We screen 10 crystals that contain scandium for a shear modulus of 152.0 GPa, allowing 5.0 GPa, with sequential PET-OMAD-S calculations in UPET. For each candidate, the mean nearest-neighbour distance is known from earlier calculations, as the following table shows.

| candidate | structure | mean nearest-neighbour distance (Å) |
|---|---|---|
| LaSc3N4 | Cmmm | 2.2885 |
| LuScN2 | C2/m | 2.2612 |
| Sc2Zn2CdPt | Amm2 | 2.6904 |
| Sc2GaInN4 | R-3m | 2.2121 |
| Y3ScSb4 | Pm-3m | 3.0256 |
| Sc2Ru2SiGe | Pmn2_1 | 2.5380 |
| ScVB2 | Pmn2_1 | 2.0531 |
| Sc2PbTe4 | Pnma | 2.9207 |
| YSc3InN5 | Imm2 | 2.2521 |
| Sc6SnB2Sb | P4/mmm | 2.4827 |

The choice of candidates follows a trend seen in earlier results for crystals that contain scandium. In these, a larger mean nearest-neighbour distance usually comes with a lower shear modulus.

YSc3InN5 comes first, with a calculated shear modulus of 123.7 GPa. A smaller mean nearest-neighbour distance should raise the result, so we calculate ScVB2, with 2.0531 Å, and find 148.9 GPa. The value matches the target of 152.0 GPa within the tolerance, so this crystal ends the search after two runs.